For Ba2HfPbO6 (P4/mmm), we look for the strain along [100] under uniaxial stress that brings the volume per atom to 15.571 Å³, allowing a tolerance of 0.020 Å³. Each run is a PBE calculation in VASP. Calculations can be run only at the settings 0, +1.5, +3 and +4.5 %.

We start with +4.5 % and obtain 15.977 Å³. The result is too high. Physics helps with the next choice here: stretching a crystal usually gives it more volume. Following this, we move to +1.5 %, which gives 15.704 Å³. Fitting a straight line to the last two points, we expect the target at roughly 0.0 %. The closest available choice, 0 %, yields 15.571 Å³. That lies close enough to the target of 15.571 Å³, and the search is complete after three runs.

The following table gathers every run discussed so far, listed in the order in which they were performed.

| strain (%) | volume per atom (Å³) |
|---|---|
| 4.5 | 15.977 |
| 1.5 | 15.704 |
| 0 | 15.571 |